The task is to find the strain along [110] under uniaxial stress at which ZnTe (zinc blende) has a transverse strain of 0.38 %, within 0.07 %. Calculations with PBEsol in VASP provide the answer. Only the settings -2.4, -1.2, +1.2 and +2.4 % are available for runs.

Run one uses -2.4 % and returns 0.68 %.

So far the result is too high. We know that a crystal that is stretched in one direction usually shrinks across it. This tells us which side to search, and the next run uses -1.2 %, which gives 0.34 %. The value is within the tolerance, and the search ends after two runs.